### Finding the biaxial strain in the (110) plane that gives LaInAg2 (Heusler) a chosen mean nearest-neighbour distance

The aim here is to find the biaxial strain in the (110) plane at which the mean nearest-neighbour distance of LaInAg2 (Heusler) reaches 3.109 Å, to within 0.003 Å. This was done with calculations using MACE-MPA-0 in MACE. For this part of the report, the only settings that could be modelled were 0, +0.75, +1.5 and +2.25 %.

The first run, at 0 %, gives 3.148 Å. The first run used the setting at one end of the available range, and the value it gave was too high. This meant that only the settings on one side of it were left to try, so the next run used +0.75 %, which gave 3.129 Å.

The last two runs, joined by a straight line, point to about +1.54 %. At +1.5 %, the closest setting to that, the value is 3.111 Å. This is close enough to 3.109 Å to meet the tolerance, and so the search ended.